The aim of this part of the work was to locate the shear strain between [001] and [110] for which the mean nearest-neighbour distance of Ge (diamond) equals 2.4614 Å within a tolerance of 0.0010 Å. The calculations were carried out with PBE+D3 in VASP 6.6.1. Since runs are possible only at 0, +1.5, +3 and +4.5 %, the answer is restricted to these values.

The search started from 0 %, which gives a value of 2.4829 Å. With the first run at the edge of the range giving too high a value, the search could continue in one direction only, and the run at +3 % then gave 2.4682 Å. A straight line through the last two results reaches the target at about +4.4 %. The nearest available setting is +4.5 %, which gives 2.4614 Å. The result is thus within the tolerance, and the search concluded after three runs in total.